Which of 16 crystals that contain tantalum has a maximum zone-centre phonon frequency without LO shift of 665.02 cm⁻¹, within 20.00 cm⁻¹? We calculated the maximum zone-centre phonon frequency without LO shift with r2SCAN in the unnamed code, one candidate at a time. The known mean atomic mass of every candidate is listed below.

| candidate | structure | mean atomic mass (u) |
|---|---|---|
| Ta3GaRu2 | P4/mmm | 135.8 |
| TiTaW2 | P4mm | 149.1 |
| TaAlN | P4/nmm | 74.0 |
| TaGeC2 | R3m | 69.4 |
| TaO | rock salt | 98.5 |
| YTaC2 | R-3m | 73.5 |
| LiTaCu2Te4 | P-42m | 103.2 |
| Ta2S5 | C2/c | 74.6 |
| Zr2TaSbN4 | P-6m2 | 67.6 |
| Ta2Ru | I4/mmm | 154.3 |
| Ta3Al2W3 | R32 | 143.5 |
| Ta3AlRu2 | P4/mmm | 128.7 |
| Ta2B | CdI2 type | 124.2 |
| RbTaO3 | Amm2 | 62.9 |
| Li3TaO4 | Pmn2_1 | 33.2 |
| Ta3W | Fm-3m | 181.7 |

Earlier results for crystals that contain tantalum show that those with a higher mean atomic mass mostly have a lower maximum zone-centre phonon frequency without LO shift. We used this to guide the choice.

We began with Ta2Ru, which gives 204.23 cm⁻¹. The result falls short of the target. Zr2TaSbN4, with its lower mean atomic mass of 67.6 u, gives 663.85 cm⁻¹. It is therefore the crystal we were looking for. The search took two runs.